### Looking through crystals of space group Pmmm for a given formation energy

Among 10 crystals of space group Pmmm, which one reaches a formation energy of -0.60 eV/atom, to within 0.03 eV/atom? Candidates are calculated one by one with PBE in CP2K.

The following table gives the known mean atomic mass for every candidate.

```
candidate  mean atomic mass (u)
PtRhO4                       60
HfVSi2                       71
MgZnCd2S4                    55
VWSi2                        73
Hf2NbVSi4                    77
HfTaGa4                     106
HfVGa4                       85
HfNbGa4                      92
Sc6AlInN8                    33
LiAlS2                       25
```

The choice is guided by earlier results for crystals of space group Pmmm. In these, crystals with a higher mean atomic mass mostly also have a higher formation energy. I start with HfTaGa4, which gives -0.15 eV/atom. Since the value is too high, a lower mean atomic mass is needed. HfVGa4 has 85 u and gives -0.16 eV/atom. Above target. The next choice is PtRhO4, with a lower mean atomic mass of 60 u, giving -0.61 eV/atom. The search is complete after three runs, since this crystal is the one that was looked for.